The task is to find which of 11 crystals that contain rubidium has a minimum direct gap of 1.74 eV, within 0.10 eV. The minimum direct gap is calculated for one candidate at a time with PBEsol in Elk. Before these calculations, all structures were relaxed with PBE.

The mean atomic mass of each candidate is already known and is listed below.

```
candidate         structure  mean atomic mass (u)
Rb2Se          antifluorite                    83
CsRbAu2             Heusler                   153
RbCl              rock salt                    60
RbCdCl3    cubic perovskite                    61
Rb3BrCl2              P-6m2                    68
Rb2SiF6               Fm-3m                    35
RbF               rock salt                    52
RbBr              rock salt                    83
Rb2ZrCl6              Fm-3m                    53
RbNbO3                 P4mm                    45
RbI               rock salt                   106
```

For crystals that contain rubidium, earlier results indicate that the minimum direct gap is mostly smaller where the mean atomic mass is higher. This trend is used to select the next candidate.

1. Starting with RbF, the calculated minimum direct gap is 5.43 eV.
2. With the value too high, the next choice is RbI, whose mean atomic mass of 106 u is higher. The calculation gives 3.65 eV.
3. As the result lies above the target, CsRbAu2 is chosen next for its higher mean atomic mass of 153 u. It yields 1.81 eV.

The value is within the tolerance of the target, so this is the crystal that was looked for, and three runs were needed.